**Matching a wanted Debye temperature among crystals that contain gallium**

Here the question is which crystal among 10 crystals that contain gallium reaches a Debye temperature of 263.48 K, within 5.00 K. We calculate the Debye temperature candidate by candidate with GFN1-xTB in tblite. For every candidate the volume per atom is known from earlier calculations, and the table below summarises these values.

```
candidate   structure  volume per atom (Å³)
Ga8GeSnO16        P-1                  11.5
AlGa5As6           R3                  23.6
Al3Ga2InP6       P31m                  22.4
Ga5SbAs4           Cm                  25.0
Al3Ga3AsP5         Cm                  22.0
Al5Ga3As7P         Cm                  22.4
Ga3AlAs4        P-43m                  23.4
Al2GaAs2P          P1                  22.0
Al2GaAs2P          Cm                  22.1
Ga4SbAs2P        Amm2                  24.8
```

Among crystals that contain gallium, earlier results show that the Debye temperature is mostly lower when the volume per atom is larger, which gives us a sensible order in which to test the candidates.

We begin the search with Al5Ga3As7P, obtaining a Debye temperature of 315.95 K.

Too high. A crystal with a larger volume per atom should bring us closer, so we try Ga5SbAs4 with 25.0 Å³, which gives 265.01 K.

This matches the target of 263.48 K, so the search stops after two runs.